## Which of the crystals of space group C2/c has the band gap I was after

Here the goal is a band gap of 1.891 eV, to within 0.100 eV, among 11 crystals of space group C2/c. I did the calculations one by one with mBJ in VASP 6.6.1. For the structures I used PBE relaxations done in advance, with a different method from the one used here.

Here are the candidates with their known mean atomic mass:

| candidate | mean atomic mass (u) |
|---|---|
| SbAsO5 | 39.5 |
| VAg3O4 | 54.8 |
| NaBiO2 | 66.0 |
| CsGaS2 | 66.7 |
| Si2GeO6 | 25.0 |
| MgZnO2 | 30.4 |
| LiTaO3 | 47.2 |
| Ag2PbO2 | 91.0 |
| Si2SnO6 | 30.1 |
| ZnGeO3 | 37.2 |
| K2SiO3 | 25.7 |

Earlier results for crystals of space group C2/c suggest that the band gap is mostly smaller when the mean atomic mass is higher. That guided my choice.

I started with CsGaS2, which gives 4.460 eV.

This is too high, so a crystal with a higher mean atomic mass is next: Ag2PbO2, with 91.0 u. It gives 1.881 eV.

This is the one, and the search ends here.